**Screening crystals of space group P4/mmm for a target bulk modulus**

This search goes through 10 crystals of space group P4/mmm to find one with a bulk modulus of 286.11 GPa within 7.00 GPa. The calculations use r2SCAN in the unnamed code, one crystal at a time. The table below gives the volume per atom of the candidates, as obtained in earlier calculations.

```
candidate,volume per atom (Å³)
Ti2Pb2O5,13.895
NiW,13.082
TaAl2Ru3,14.170
Hf2CN,12.034
HfTiN2,10.670
ZrHfAsC,16.541
TaNb,18.040
Sr2HfNbO6,13.567
TiAlPt2,14.769
Sn3PbSe2S2,26.485
```

The choice of candidates is guided by earlier results for crystals of space group P4/mmm, in which a larger volume per atom mostly came with a lower bulk modulus. A first calculation, for Sr2HfNbO6, yields 181.02 GPa. Since the value is too low, the next candidate is HfTiN2, with a smaller volume per atom of 10.670 Å³. Its result is 282.22 GPa. It matches the target of 286.11 GPa within the tolerance, and the search stops after two runs.